## Finding the biaxial strain in the (001) plane that gives Hf4CN3 (Cmmm) a target in-plane stress

The aim is to find the biaxial strain in the (001) plane at which Hf4CN3 (Cmmm) has an in-plane stress of −4.65 GPa (tolerance 0.50 GPa). Calculations were run with PET-MAD-S 1.6 in UPET. The available settings are limited to -1, -0.5, +0.5 and +1 %.

The first run, at +0.5 %, gives 2.25 GPa.
The current value is too high, and more stretching needs more tensile stress. The search therefore continued with −1 %, which produced −4.73 GPa.
The result falls within the tolerance, which completes the search.
An interpolation between the calculated points places exactly −4.65 GPa at about −0.983 %.